**Screening crystals that contain silver by effective electron mass**

Among 13 crystals that contain silver, we look for an effective electron mass of 0.235 mₑ, within 0.020 mₑ. Calculations with PBE in GPAW test the candidates one after another. From earlier calculations, we already have the band gap for each candidate:

| candidate | structure | band gap (eV) |
|---|---|---|
| Cs2GaAgCl6 | P-3m1 | 2.3 |
| Na3AgO | Pm-3m | 0.3 |
| K4Ag2SbAs | Amm2 | 0.9 |
| Ag2GeS3 | Cmc2_1 | 0.4 |
| AlGaAg2S4 | Aem2 | 0.4 |
| Na2InAgH4O4 | I-42m | 0.6 |
| In2Ag4BrCl5 | P3m1 | 1.5 |
| YAgSO | Pmm2 | 0.7 |
| Ba2InAgO4 | P4/mmm | 1.2 |
| InAgW2O8 | I-4 | 0.8 |
| CuAgBr2 | R3m | 0.4 |
| K2AlAgCl6 | Fm-3m | 2.2 |
| AgBS2 | I-42d | 2.0 |

We can use a trend here. Earlier results for crystals that contain silver show that the effective electron mass is mostly larger where the band gap is larger. This points to the next candidate. First up: K2AlAgCl6, with an effective electron mass of 0.316 mₑ. That is too high. So a crystal with a smaller band gap comes next: AgBS2, whose band gap is 2.0 eV. It gives 0.384 mₑ. For AgBS2, the value went the wrong way. So band gap alone does not decide the result. We continue. Since the value is above the target, a crystal with a smaller band gap comes next. In2Ag4BrCl5, whose band gap is 1.5 eV, yields 0.401 mₑ. This goes against the rule of thumb. In2Ag4BrCl5 moved the result away from the target. Other factors matter besides band gap. The search continues. Since the result is too high, a candidate with a smaller band gap is chosen. K4Ag2SbAs has a band gap of 0.9 eV and gives 0.229 mₑ. The result matches 0.235 mₑ within the tolerance. The search among the crystals stops here.